For BP (wurtzite), the share of B replaced by Sn was sought at which the lattice parameter a equals 3.264 Å to within 0.004 Å, using the unnamed code with r2SCAN. No settings other than 0, 2.78, 4.17 and 6.25 % are accessible in the calculations.

Starting at 2.78 % gave 3.221 Å. A value below the target was obtained, and one run alone gives no direction, so 4.17 % was tried next, with the result 3.237 Å. Joining the last two results by a straight line puts the target at roughly 6.5 %. At 6.25 %, the nearest available setting, the result was 3.262 Å. The required value of 3.264 Å is reproduced within the tolerance. No further settings were tried.